Among 10 crystals that contain gallium, we calculate the shear modulus of one candidate at a time with MACE-MPA-0 in MACE 0.3.16, looking for one within 2 GPa of 13 GPa. The table below collects the mean nearest-neighbour distance of each candidate, taken from earlier calculations.

| candidate | structure | mean nearest-neighbour distance (Å) |
|---|---|---|
| HfGa2Co2 | I4/mmm | 2.4479 |
| Ga3In5Sb4P4 | Pm | 2.5767 |
| Ga5Sb2As2P | Cm | 2.4889 |
| GaInCdTe4 | P222 | 2.7408 |
| Na2AlGaSi4O12 | C2 | 1.7366 |
| Ga5SbAs2P2 | R3m | 2.4414 |
| BaGaNi2Si | I4mm | 2.5405 |
| AlGaS3 | R-3 | 2.3946 |
| Ga5As3P2 | Cm | 2.4240 |
| MgGaInO4 | Imma | 2.0424 |

Among crystals that contain gallium, a larger mean nearest-neighbour distance has mostly gone together with a lower shear modulus in earlier results. That helps decide which candidate to try.

We start with Ga3In5Sb4P4, which comes out at 23 GPa.

That is too high, so the next pick has a larger mean nearest-neighbour distance: GaInCdTe4, at 2.7408 Å. It gives 13 GPa.

So this is the crystal we set out to find, and it took two runs to get there.